**Finding a target defect formation energy among point defects in crystals that contain nitrogen**

Using PBEsol in VASP, we calculate the defect formation energy of 12 point defects in crystals that contain nitrogen one by one until a value of 5.07 eV, within 0.30 eV, is found. The following table gives the outward shift of the neighbours for each candidate. All values come from earlier calculations.

| candidate | crystal structure | defect | mean outward shift of neighbours (Å) |
|---|---|---|---|
| Nb2MoN3 | P-6m2 | N vacancy (next to 3 Mo and 3 Nb), cell of 23 atoms | 0.002 |
| Ti4In2CN | P-3m1 | Ti vacancy (next to 3 C), cell of 31 atoms | 0.082 |
| Sc3AlIn2N6 | Cm | N vacancy (next to 4 In and 2 Sc), cell of 35 atoms | −0.001 |
| HfTi2CN2 | P3m1 | N vacancy (next to 3 Hf and 3 Ti), +2.4% biaxial strain in the (0001) plane, cell of 23 atoms | 0.071 |
| YSc3InN5 | Cm | Sc vacancy (site 2 of 3), cell of 29 atoms | 0.183 |
| Ge3N4 | Fd-3m | Ge vacancy (6-fold site), cell of 27 atoms | 0.133 |
| Sc2AlIn2N5 | Imm2 | N vacancy (site 1 of 5), cell of 29 atoms | −0.018 |
| Al3P2N | C222 | N-on-P antisite (site 1 of 3), cell of 24 atoms | −0.301 |
| GaIn3AsN3 | P3m1 | N vacancy (next to 3 Ga and 1 In), cell of 31 atoms | −0.024 |
| Hf2Ti2C3N | R3m | C vacancy (site 3 of 3), cell of 31 atoms | 0.070 |
| AlGaPN | P3m1 | Ga-on-N antisite, cell of 36 atoms | 0.276 |
| Ga3PN2 | P3m1 | Ga-on-N antisite (site 3 of 4), cell of 36 atoms | 0.282 |

For point defects in crystals that contain nitrogen, earlier results indicate that the defect formation energy is mostly higher where the outward shift of the neighbours is larger. The choice of candidates follows this trend.

1. Our first calculation is for the N vacancy in Sc3AlIn2N6, and the result is 2.14 eV.
2. Since the value is too low, we choose the Ge vacancy in Ge3N4, which has a larger outward shift of the neighbours of 0.133 Å. The calculation yields 7.73 eV.
3. Drawing a straight line through the last two results, we expect the target near an outward shift of the neighbours of 0.069 Å. The closest remaining candidate is the C vacancy in Hf2Ti2C3N (0.070 Å), which yields 1.47 eV.
4. From a straight line through the two latest results, the target should be near an outward shift of the neighbours of 0.106 Å. The nearest candidate left is the Ti vacancy in Ti4In2CN, at 0.082 Å, with a result of 5.16 eV.

This is close enough to the target of 5.07 eV, so this is the crystal we set out to find.